# Finding the pressure at which Sc3GaO6 (R3) reaches a wanted mean nearest-neighbour distance

We look for the pressure at which Sc3GaO6 (R3) has a mean nearest-neighbour distance of 1.9818 Å (to within 0.0020 Å), using LDA in VASP. Runs can be performed at 0, 4, 8 and 12 GPa, but not at any intermediate setting.

At 0 GPa, the first result is 1.9925 Å. The value we have is too high, and pressure usually brings the atoms closer together. This places the next run at 8 GPa, which returns 1.9694 Å. A linear estimate from the last two results points to about 3.7 GPa, so we run at 4 GPa and obtain 1.9806 Å. This matches the target of 1.9818 Å within the tolerance, so the search ends.